We want to find the biaxial strain in the (10-10) plane at which LaCrO3 (R-3c) has an in-plane stress of −4.89 GPa, give or take 0.90 GPa. To do so, we run calculations with PBEsol in VASP 6.6.1. It helps to keep in mind that the calculations cover just -3, -1.5, +1.5 and +3 %, and nothing beyond these settings.

Starting at −3 %, the calculation returns −10.52 GPa. It is known that more stretching needs more tensile stress. Because the result obtained so far is too low, the next run uses +1.5 %, and it yields 2.09 GPa. If the result changed in a straight line, the target would lie at about −1.0 %. The run at −1.5 %, the nearest available setting, gives −4.96 GPa. This result is within the tolerance, which brings the search to an end.

Here are the same runs again, set out in a table in the sequence in which they were done.

| strain (%) | in-plane stress (GPa) |
|---|---|
| −3 | −10.52 |
| 1.5 | 2.09 |
| −1.5 | −4.96 |